This search seeks the strain along [0001] under uniaxial stress for which the density of Al5GaN6 (P31m) equals 3.969 g/cm³ within 0.005 g/cm³. All runs are LDA calculations in CP2K. Only the settings -4.5, -3, -1.5 and 0 % are available for calculation.

A first calculation at 0 % gives 3.868 g/cm³. The last result was too low. The relevant physical fact is that stretching a crystal usually lowers its density. Accordingly, -3 % was chosen next. This run gave 3.936 g/cm³. A linear estimate gives about -4.5 %. The nearest setting that can be used is -4.5 %. It gives 3.967 g/cm³. The deviation from 3.969 g/cm³ is within the tolerance. In total, the search took three runs.